Among 9 crystals that contain zinc, which reaches a band gap of 1.43 eV to within 0.06 eV? VASP 6.6.1 calculations with PBE, one candidate at a time, will tell. The mean nearest-neighbour distance of each candidate is known from earlier calculations:

```
candidate           mean nearest-neighbour distance (Å)
LiZnF3 (Cmcm)                                     2.016
ZnCr2Te4 (spinel)                                 2.701
ZnSnO3 (Ibam)                                     1.970
Mg2Zn2TeSe3 (Fmm2)                                2.549
MgZnTe2 (R3m)                                     2.715
ZnCdHgSe3 (P3m1)                                  2.593
Zn2CdS3 (P3m1)                                    2.387
CaZnAl8Co2 (Cmmm)                                 2.504
Zn2FeRu3Ge2 (I4mm)                                2.565
```

In earlier results for crystals that contain zinc, mean nearest-neighbour distances and band gaps mostly move in opposite directions: a larger mean nearest-neighbour distance, a smaller band gap. The selection follows this trend.

We start with MgZnTe2 and obtain 1.25 eV.

Too low, so next comes a crystal with a smaller mean nearest-neighbour distance: ZnCr2Te4, at 2.701 Å. It gives 0.00 eV.

ZnCr2Te4 breaks the rule of thumb: its result lies further from the target, so more than the mean nearest-neighbour distance plays a part. Since that is too low, Zn2CdS3, with a smaller mean nearest-neighbour distance of 2.387 Å, is next. Result: 1.39 eV.

The crystal fits the target 1.43 eV. The search is finished.